**Screening films that contain indium for a target surface energy**

The question is which of 14 films that contain indium reaches a surface energy of 0.65 J/m² within 0.03 J/m². Calculations with PET-OMat-S in UPET 0.3.1 address one candidate at a time. The mean nearest-neighbour distance of each candidate is known from earlier calculations:

```
candidate          crystal structure    film  mean nearest-neighbour distance (Å)
GaIn2N3(100)                  Cmc2_1  10.4 Å                                 2.03
ScInS2(11-20)               P6_3/mmc   9.2 Å                                 2.62
Al2GaIn2Sb5(100)                Imm2   6.8 Å                                 2.72
In2SbP(11-20)                    R3m   8.9 Å                                 2.64
AlInAsP(100)                  Pmn2_1   6.1 Å                                 2.43
GaInP2(11-20)                   P3m1   8.1 Å                                 2.41
InB3Sb2P2(11-20)                 R3m   7.4 Å                                 2.12
AgInTe2(11-20)                   R3m   4.7 Å                                 2.74
Al2InSb3(11-20)                 P3m1   4.5 Å                                 2.68
Li3GaIn(11-20)                   R3m  11.5 Å                                 2.74
Al3InCu2(110)                   Fmm2   4.3 Å                                 2.53
InSb(001)                       Pa-3   4.0 Å                                 2.84
In2AgSn(110)                  P4/mmm   7.0 Å                                 3.07
Al2In3Sb3As2(100)               Imm2   6.7 Å                                 2.66
```

Earlier results for films that contain indium show that those with a larger mean nearest-neighbour distance mostly have a lower surface energy. This guides the choice of candidates.

The search begins with InSb(001), which gives 0.22 J/m².

Below target. AlInAsP(100), whose mean nearest-neighbour distance is smaller at 2.43 Å, gives 0.68 J/m².

This crystal is the one sought. Search complete.